Which of 16 crystals that contain cadmium has a band gap of 3.312 eV, within 0.100 eV? To answer this, the candidates are calculated one at a time with r2SCAN0 in VASP. Before these calculations, the structures were relaxed with PBEsol. The candidates and their known values of mean atomic mass are shown below.

```
candidate          structure  mean atomic mass (u)
Mg2ZnCdO4               R-3m                  36.3
CdHg4Se5                 R3m                 131.0
CdTe                wurtzite                 120.0
CdS                     P3m1                  72.2
Cd2HgTe2S               P3m1                 118.8
MgCr4CdSe8             F-43m                  69.7
CsCdF3      cubic perovskite                  60.5
MgZn2CdO4               P3m1                  41.4
Cd3HgTe4                 R3m                 131.0
MgCd3O4                P-43m                  53.2
MgCdSe2                 P3m1                  73.7
CdS                rock salt                  72.2
Mg2ZnCdSe4              R-3m                  67.8
MgCdS2                  P3m1                  50.2
MgCdO2                 P-4m2                  42.2
Ca2CdC3N6               C2/m                  26.1
```

For crystals that contain cadmium, a higher mean atomic mass mostly goes with a smaller band gap. The search uses this as a guide.

Cd3HgTe4 is the first candidate. Its band gap is 1.706 eV.

Since this is too low, MgCdSe2 is chosen next. Its mean atomic mass, 73.7 u, is lower. It gives 3.353 eV.

The value is close enough to 3.312 eV. This crystal is therefore the answer.